Target: a volume per atom of 11.44 Å³ for ZrHf5N6 (P-6m2), within 0.03 Å³. Setting: biaxial strain in the (0001) plane. Method: r2SCAN in VASP. Calculations are available only at -3, -2, -1 and 0 %.

The search begins at 0 %, with a result of 11.60 Å³. So far the value is too high. The next setting is -2 %, chosen because stretching a crystal usually gives it more volume. It gives 11.24 Å³. A straight line through the last two points meets the target near -0.9 %. We take -1 %, the nearest setting, which gives 11.42 Å³. It matches the target of 11.44 Å³ within the tolerance. No further runs are needed.